The biaxial strain in the (001) plane at which SiGe2C (P-4m2) reaches the wanted volume per atom

In this part we want to find the biaxial strain in the (001) plane at which the volume per atom of SiGe2C (P-4m2) reaches 15.760 Å³, within 0.060 Å³. To answer this we ran calculations with PBEsol in Quantum ESPRESSO. Only the settings -3, -1.5, 0, +1.5 and +3 % were possible for the runs.

The run at 0 % comes out at 16.271 Å³. Our current value is too high. From physics we expect that stretching a crystal usually gives it more volume. Following that, we chose -3 %, and it gave 15.634 Å³. With the target between the values at -3 % and 0 %, the obvious next step is -1.5 %, which lies in between: 15.951 Å³. In the end no setting worked. The settings -3 % and -1.5 % are neighbours, and 15.760 Å³ falls between their results, yet both miss the tolerance. The nearest is -3 %, giving 15.634 Å³, and a linear interpolation puts the target at roughly -2.4 %.